Films with (001) faces: selection by electron affinity

This section searches 12 films with (001) faces for a crystal with an electron affinity of 1.26 eV, allowing a deviation of 0.10 eV. Calculations with HSE06@PBE in GPAW are carried out for one candidate after another. The crystal structures were relaxed beforehand with a different method, r2SCAN. For each candidate, the band gap has already been calculated. These values are given in the table that follows.

| candidate | crystal structure | film | band gap (eV) |
|---|---|---|---|
| NaBF4(001) | Cmcm | 13.7 Å | 10.071 |
| CaI2(001) | Pnnm | 9.1 Å | 4.793 |
| Ag2CO3(001) | P2_1/m | 14.8 Å | 2.130 |
| BaWO4(001) | I4_1/a | 6.3 Å | 6.454 |
| Cs3HF2(001) | Immm | 12.8 Å | 3.269 |
| HfO2(001) | P4_2/mnm | 6.4 Å | 5.794 |
| BeO(001) | P4_2/mnm | 10.8 Å | 7.114 |
| Li4PH(001) | I4_1/a | 9.0 Å | 2.183 |
| AlGaS3(001) | C2/m | 6.8 Å | 3.086 |
| MgF2(001) | Pa-3 | 9.9 Å | 7.927 |
| Na4ZnCdS4(001) | I222 | 16.3 Å | 3.119 |
| Al4GeO8(001) | C2/m | 15.1 Å | 3.945 |

Earlier results for films with (001) faces show that those with a larger band gap mostly have a smaller electron affinity. This guides the choice of candidates.

Starting with HfO2(001), the search obtains an electron affinity of 1.85 eV. The value exceeds the target. The next choice is BeO(001), which has a larger band gap of 7.114 eV, and the calculation gives 1.20 eV. That result is within the tolerance, so this is the crystal that was sought.